The task is to find the pressure at which the mean nearest-neighbour distance of HfWO5 (Pmma) reaches 1.8977 Å, within 0.0009 Å. We answer this with PET-MAD-S 1.6 calculations in UPET. The available settings are 0, 2.5, 5 and 10 GPa. Calculations at any other setting cannot be requested.

A first run at 0 GPa yields 1.9155 Å. The current value is too high. Since pressure usually brings the atoms closer together, the next setting has to lie on the side that corrects this, which is 5 GPa. It gives 1.9059 Å.

Drawing a straight line through the last two results, we expect the target near 9.3 GPa. We run the closest available setting, 10 GPa, and get 1.8973 Å. The result is within the tolerance, which ends the search.